The question was at which biaxial strain in the (110) plane the maximum zone-centre phonon frequency without LO shift of GaN (zinc blende) reached 537.09 cm⁻¹, within 2.00 cm⁻¹. It was answered with r2SCAN calculations in the unnamed plane-wave code. Runs were available for -1.2, 0, +1.2 and +2.4 %, and only for these.

The search began at 0 %, which gave 546.05 cm⁻¹. A second run was made at +2.4 %, because the value was too high and one run did not show the direction. This run gave 529.26 cm⁻¹.

A straight line through the last two runs reached the target at about +1.3 %. The nearest available setting was +1.2 %, which gave 537.27 cm⁻¹. The search ended here, since the result was within the tolerance.

The table below lists each run described above, in chronological order.

| strain (%) | max. phonon at Γ, no LO shift (cm⁻¹) |
|---|---|
| 0 | 546.05 |
| 2.4 | 529.26 |
| 1.2 | 537.27 |